Among 12 crystals that contain vanadium, the task is to find a crystal whose density is 9.02 g/cm³ to within 0.30 g/cm³. The density is calculated with r2SCAN, in VASP, candidate by candidate. The mean atomic mass of each candidate is already known and is listed below.

| candidate | structure | mean atomic mass (u) |
|---|---|---|
| HfVO4 | P2_12_12 | 48.90 |
| Ta2Nb2VC5 | R3m | 65.87 |
| V2GaInO8 | P-1 | 34.53 |
| TaVN2 | Amm2 | 64.98 |
| VO2 | Fd-3m | 27.65 |
| VPt | P4/mmm | 123.01 |
| V2Cl | C222 | 45.78 |
| V2AlO4 | Imma | 27.55 |
| HfVC | P3m1 | 80.48 |
| TaVCN | P-6 | 64.48 |
| V2O5 | Pbam | 25.98 |
| VCo3 | Cu3Au type | 56.94 |

Earlier results for crystals that contain vanadium show that those with a higher mean atomic mass mostly have a higher density, which guides the choice.

Candidate one is VO2: 4.08 g/cm³.

The last result is too low, so a crystal with a higher mean atomic mass comes next: Ta2Nb2VC5, at 65.87 u. It gives 10.15 g/cm³.

A linear estimate from the last two results places the target near a mean atomic mass of 58.75 u. The closest remaining candidate is VCo3, at 56.94 u, which gives 9.00 g/cm³.

Close enough to 9.02 g/cm³, so this crystal is the one looked for.